The strain along [110] under uniaxial stress needed for a given density of BaHg2As2 (I4/mmm)

To find the strain along [110] under uniaxial stress at which BaHg2As2 (I4/mmm) has a density of 9.000 g/cm³ within 0.008 g/cm³, runs at several settings are calculated with PET-OMAD-S in UPET. Calculations are available only at -2.4, -1.2, 0, +1.2 and +2.4 %.

The calculation at +2.4 %, the first in the series, gives 8.838 g/cm³. So far the value is too low. It is known that stretching a crystal usually lowers its density, and this points to +1.2 % as the next setting. The calculation there gives 8.878 g/cm³.

On a straight line through the last two runs, the target falls at roughly −2.5 %. The next run is therefore at −2.4 %, which gives 8.998 g/cm³. The target is reached within the tolerance, and the search finishes here.

The table below lists all of these runs in the order in which they were made.

| strain (%) | density (g/cm³) |
|---|---|
| 2.4 | 8.838 |
| 1.2 | 8.878 |
| −2.4 | 8.998 |